Searching crystals that contain gallium for a given minimum direct gap

Goal: find, among 10 crystals that contain gallium, a crystal with a minimum direct gap of 0.5 eV, within 0.1 eV. We run PBEsol in Elk on one candidate at a time. For the structures, we started from ones relaxed with r2SCAN.

We start from the mean atomic mass of each candidate, which is already known:

```json
[
  {"candidate": "GaN (zinc blende)", "mean atomic mass (u)": 41.87},
  {"candidate": "ScGa2In3N6 (C2/m)", "mean atomic mass (u)": 51.08},
  {"candidate": "GaIn3P4 (Amm2)", "mean atomic mass (u)": 67.26},
  {"candidate": "LiGa3As2Se2 (P-4m2)", "mean atomic mass (u)": 65.49},
  {"candidate": "GaAlP2 (P3m1)", "mean atomic mass (u)": 39.66},
  {"candidate": "Y3ScGa2N6 (C2/m)", "mean atomic mass (u)": 44.60},
  {"candidate": "AlGaBN3 (P3m1)", "mean atomic mass (u)": 24.92},
  {"candidate": "GaN (wurtzite)", "mean atomic mass (u)": 41.87},
  {"candidate": "AlGa2As3 (I-4m2)", "mean atomic mass (u)": 65.20},
  {"candidate": "AgGaS2 (R3m)", "mean atomic mass (u)": 60.43}
]
```

So to pick the next candidate, we lean on what earlier results show for crystals that contain gallium: those with a higher mean atomic mass mostly have a smaller minimum direct gap.

The first candidate is GaN (wurtzite), which gives 1.9 eV. Since the result is above the target, we pick LiGa3As2Se2 with its higher mean atomic mass of 65.49 u. That gives 0.7 eV. The value being too high, the search turns to GaIn3P4, which has a higher mean atomic mass (67.26 u). Its calculated value is 0.5 eV. So the search stops here: this crystal is the one, found after three runs.